To find which of 13 crystals of three elements has a minimum direct gap of 3.0 eV within 0.1 eV, calculations with PBE in Quantum ESPRESSO 7.5 were carried out candidate by candidate. The crystal structures had previously been relaxed with PBEsol. The following table gives the known mean atomic mass of every candidate.

```
candidate         mean atomic mass (u)
AlBN2 (P-4m2)                       16
GaInN2 (Cm)                         53
HfGeO4 (Pmn2_1)                     53
Pb2SeS (Pmn2_1)                    131
ZrHfO4 (I-4m2)                      56
ScInO3 (R3c)                        42
Ga5Sb4P (I-4)                       87
Al3Sb2As (P3m1)                     67
ScInN2 (P4/mmm)                     47
NaNbO3 (Cmcm)                       33
HgGeSe2 (Pmn2_1)                   108
Sc3AlO6 (Cm)                        26
Ga2InP3 (I-4m2)                     58
```

Among crystals of three elements, a higher mean atomic mass has been found in earlier results to go mostly with a smaller minimum direct gap, and the choice of candidates was guided accordingly. The first candidate is HfGeO4, whose minimum direct gap was calculated as 2.2 eV. This result is too low, so a candidate with a lower mean atomic mass was taken next: NaNbO3, with a mean atomic mass of 33 u. It gave 1.9 eV. Contrary to expectation, the result for NaNbO3 lies further from the target, so the mean atomic mass alone is not decisive. Further candidates were then calculated. A crystal with a lower mean atomic mass was needed after this low value, and AlBN2, at 16 u, was calculated, giving 3.1 eV. With this, the sought crystal was found after three runs in total.